At what biaxial strain in the (11-20) plane does the density of LiNbO3 (R3c) reach 4.657 g/cm³, to within 0.010 g/cm³? In this example we answer that question with PBE calculations in Quantum ESPRESSO 7.5. You cannot pick any setting you like, though. A run can be carried out at -2.4, -1.2, 0, +1.2 and +2.4 % only.

Our first calculation is at 0 %. The result is 4.507 g/cm³. So far the value is too low. Since stretching a crystal usually lowers its density, the next setting to try is -1.2 %, which gives 4.581 g/cm³. Using a linear estimate based on the last two runs, the target should lie at about -2.4 %. We try -2.4 %, the nearest available setting, which gives 4.656 g/cm³. This is near enough to 4.657 g/cm³, so we stop after three runs.